### Reaching a set band gap in Li2BiSbO6 (P4/m) by varying the pressure

Which pressure puts the band gap of Li2BiSbO6 (P4/m) at 0.287 eV, within 0.020 eV? Calculations with PBE in VASP settle it. Runs are only available at 0, 6, 9 and 12 GPa.

The first run, at 0 GPa, gives 0.000 eV. Since the starting run used an extreme setting and fell short, everything left lies on one side of it. 6 GPa is next and gives 0.177 eV. Drawing a straight line through the last two results gives about 9.7 GPa. At 9 GPa, the closest setting, the result is 0.291 eV. That is close enough, so the search stops after three runs.